Out of 10 crystals of two elements, the goal is one with a minimum optical phonon frequency of 44.31 cm⁻¹, within 4.00 cm⁻¹. Candidates are calculated one after another with GFN1-xTB in tblite 0.8.0.

For each candidate, the bulk modulus is known from earlier work. The table lists them.

```
candidate  structure  bulk modulus (GPa)
Ir7W           Fm-3m                 221
TiIr7          Fm-3m                 192
BN          wurtzite                 388
Ge5Sn7          Pmm2                  64
BAs         wurtzite                 156
Nb5S4           I4/m                  63
Ge7Sn5            P3                  65
TaW7            P2/m                 312
CuI         wurtzite                  53
CuCl        wurtzite                  59
```

A rule of thumb from earlier work on crystals of two elements: where the bulk modulus is higher, the minimum optical phonon frequency is mostly higher. This guides the choice here.

I started with Nb5S4, which gives 65.43 cm⁻¹.

The result is above the target, so I moved to a crystal with a lower bulk modulus, namely CuI (53 GPa). That gives 44.45 cm⁻¹.

So this crystal is the one, found after two runs.